**Crystals of space group Cc: crystal with a given minimum optical phonon frequency**

Target: a minimum optical phonon frequency of 33.4 cm⁻¹ within 1.0 cm⁻¹. Candidates: 8 crystals of space group Cc. Calculations: PBE, GPAW 26.7.0, one at a time.

Volume per atom of the candidates, from earlier calculations:

```
candidate  volume per atom (Å³)
GaCuTeSe                  25.42
BaPI                      37.11
ZnSnAsP                   24.65
InCuSeS                   23.57
BaSbCl                    38.36
BaSeS                     32.19
GeSeS                     27.44
GaCuAsCl                  24.36
```

Trend for crystals of space group Cc from earlier results: larger volume per atom, mostly lower minimum optical phonon frequency. The candidates are chosen accordingly. First candidate: BaSeS, with a minimum optical phonon frequency of 51.7 cm⁻¹. Too high, so a crystal with a larger volume per atom is next: BaSbCl, with volume per atom 38.36 Å³. It gives 24.1 cm⁻¹. A straight line through the last two results puts the target at a volume per atom of about 36.28 Å³. Nearest among those left: BaPI (37.11 Å³), which gives 33.7 cm⁻¹. This crystal is the one sought, and the search ends.